**Which pressure brings CuSn (NiAs type) to the set basal-plane Drude plasma energy**

For CuSn (NiAs type), the pressure is varied until the basal-plane Drude plasma energy is 8.69 eV within 0.01 eV. Each run is a PBEsol calculation in VASP 6.6.1. The settings open to us are limited to 0, 3, 6 and 9 GPa.

First run at 6 GPa gives 8.74 eV. That is too high, and one run does not show which way to go, so a second run is made at 9 GPa. It gives 8.75 eV. The last step went the wrong way, so the next run is at 3 GPa, on the other side. It gives 8.69 eV. This is within the tolerance, so the search ends.